Among 10 crystals of three elements, which has a density of 7.1 g/cm³, within 0.4 g/cm³? We calculate the density for one candidate after another with rev-vdW-DF2 in CP2K 2026.2.

For all candidates, the mean atomic mass is available beforehand:

| candidate | structure | mean atomic mass (u) |
|---|---|---|
| Rb2Pd3S4 | Fddd | 68.7 |
| Ta3InC | Pm-3m | 133.9 |
| Y3PbC | Pm-3m | 97.2 |
| CdHgS2 | Cm | 94.3 |
| Si9Ge2C | P3m1 | 34.2 |
| Hf2SiGe | Pmmm | 114.4 |
| Nb2SnS6 | P-3m1 | 55.2 |
| HfTaN2 | P-3m1 | 96.9 |
| SnPbAs2 | R3m | 118.9 |
| SrPd2Sb2 | I4/mmm | 108.8 |

In earlier results for crystals of three elements, crystals with a higher mean atomic mass mostly have a higher density. This rule, which applies to crystals of three elements, directs the search.

1. For Hf2SiGe, the first candidate, the calculation gives 10.3 g/cm³.
2. This result is too high. A crystal with a lower mean atomic mass is tried next. That is CdHgS2, with a mean atomic mass of 94.3 u. It gives 5.9 g/cm³.
3. A linear estimate based on the last two runs points to a mean atomic mass of about 99.8 u. Y3PbC, at 97.2 u, is the nearest remaining choice and gives 6.9 g/cm³.

This is the required crystal. The search took three runs.